There are 14 crystals of two elements to choose from. The aim is a maximum zone-centre phonon frequency without LO shift of 475.5 cm⁻¹, within 20.0 cm⁻¹. Candidates are calculated one after the other with LDA in CP2K 2026.2.

The mean nearest-neighbour distance of every candidate is known from earlier calculations. It is shown below.

| candidate | structure | mean nearest-neighbour distance (Å) |
|---|---|---|
| YHg | CsCl type | 3.13 |
| SiGe | Ama2 | 2.35 |
| ZrO2 | fluorite | 2.18 |
| Sn3Sb | Pmmm | 3.01 |
| GaN | rock salt | 2.10 |
| AlSb | Cmcm | 2.76 |
| LaZn | CsCl type | 3.18 |
| Ge3Sn | P-3m1 | 2.46 |
| Ge7C | R3 | 2.16 |
| CoSb | NiAs type | 2.55 |
| ZnO | zinc blende | 1.95 |
| CaB6 | Pm-3m | 1.85 |
| Ag3Hg | Cu3Au type | 2.90 |
| Si5Ge | P3m1 | 2.34 |

Among crystals of two elements, a larger mean nearest-neighbour distance mostly goes with a lower maximum zone-centre phonon frequency without LO shift. Earlier results show this. We use it to choose the next candidate.

The first crystal tried is CaB6. The result is 1315.0 cm⁻¹. Since the result is too high, the next candidate has a larger mean nearest-neighbour distance. It is Sn3Sb, whose mean nearest-neighbour distance is 3.01 Å. The calculation gives 127.6 cm⁻¹. A straight line through the last two results puts the target at a mean nearest-neighbour distance of about 2.67 Å. Among the remaining candidates, AlSb comes nearest, at 2.76 Å. It gives 249.3 cm⁻¹. The last two results define a straight line. That line reaches the target at a mean nearest-neighbour distance of about 2.30 Å. Of the candidates left, Si5Ge is nearest (2.34 Å). It yields 511.4 cm⁻¹. By a straight line through the last two results, the target lies near a mean nearest-neighbour distance of 2.40 Å. We take SiGe, whose mean nearest-neighbour distance of 2.35 Å is closest among those left. It gives 481.5 cm⁻¹. The result lies within the tolerance. So this is the crystal sought.